Calculations with rev-vdW-DF2 in VASP are used to locate the biaxial strain in the (0001) plane at which CdBr2 (R-3m) has a volume per atom of 29.93 Å³, within 0.06 Å³. Calculations are available only at -1.2, 0, +1.2 and +2.4 %.

A first calculation at 0 % yields 29.13 Å³.

So far the value is too low. It is known that stretching a crystal usually gives it more volume. The next run accordingly used +1.2 % and obtained 29.54 Å³.

A straight line through the previous two results crosses the target at about +2.3 %. Taking the nearest available setting, +2.4 %, yields 29.92 Å³.

This lies within the tolerance, and the search ends after three runs.